This entry searches for the pressure at which TiMnO3 (R3c) has a mean nearest-neighbour distance of 1.9613 Å, within 0.0010 Å. All runs use rigid-ion Morse in LAMMPS. Runs are available only at 0, 2, 4 and 8 GPa.

At 0 GPa, the first run gives 1.9740 Å.

The value is too high, and pressure usually brings the atoms closer together. So 4 GPa comes next. It gives 1.9616 Å.

That is close enough to 1.9613 Å. Search done after two runs.